## AuSn8Sb (C222): setting the volume per atom by means of biaxial strain in the (100) plane

At which biaxial strain in the (100) plane does AuSn8Sb (C222) attain a volume per atom of 29.490 Å³, within a tolerance of 0.060 Å³? Calculations with PBE in the unnamed plane-wave code are used to answer this. Calculations are available only at the following settings: 0, +1.5, +3 and +4.5 %.

An initial calculation at 0 % yields 28.322 Å³. With the value too low, the relation that stretching a crystal usually gives it more volume determines the side on which to continue. The run at +1.5 % returns 28.695 Å³. Fitting a straight line to the two most recent runs gives an estimate of about +4.7 %. The nearest setting that can be used is +4.5 %, where the result is 29.517 Å³. This value agrees with the target of 29.490 Å³ within the tolerance, so no further run is required.